In this example we search for a value of the biaxial strain in the (100) plane. At that value, the density of HfPtSe4 (P2/m) should be 7.945 g/cm³, give or take 0.030 g/cm³. We use rev-vdW-DF2 in CP2K for every run. Keep in mind that only a few settings are available. They are -3, -1.5, 0, +1.5 and +3 %.

The first run is at 0 %. It gives 8.057 g/cm³.
The current value is too high. Here the physics helps, since stretching a crystal usually lowers its density. The next setting is therefore +1.5 %. It gives 7.935 g/cm³.
This value lies within the tolerance. The search ends after two runs.
If we interpolate between the runs, we can go one step further. Exactly 7.945 g/cm³ would be reached near +1.38 %.